At which strain along [11-20] under uniaxial stress does the volume per atom of MgH2O2 (P-3m1) come to 7.908 Å³, within 0.005 Å³? We answer this with PBE+D3(BJ) calculations in VASP. Calculations are only available at the following settings: -1, -0.5, 0, +0.5 and +1 %.

We start at 0 %, which gives 7.884 Å³. With the value too low at this point, the physics helps: stretching a crystal usually gives it more volume. Following that, the next setting is +1 %, which gave 7.930 Å³.

From a straight line through the two latest points, the target should lie near +0.52 %. At +0.5 %, the nearest available setting, we get 7.907 Å³. That is within the tolerance, so the search stops here.